We look for the share of S replaced by Se that gives HfS2 (single layer) a band gap of 1.060 eV, within 0.010 eV. Each run is a revPBE calculation in FLEUR. The crystal structures were relaxed beforehand with a different method, PBEsol. Runs were possible at a fixed set of settings only. These were 0, 16.7, 83.3 and 100 %.

We start at 100 %. The result is 0.885 eV. A value that is too low at an end of the range leaves just one direction to go. So the search moves to 83.3 %. This run gives 0.915 eV. Draw a straight line through the last two points. It reaches the target near 3 %. At 0 %, the nearest option, the result is 1.114 eV. Fitting a straight line to the last two runs gives about 23 %. So the next run is at 16.7 %. It gives 1.059 eV. That meets the target of 1.060 eV, so the search is over.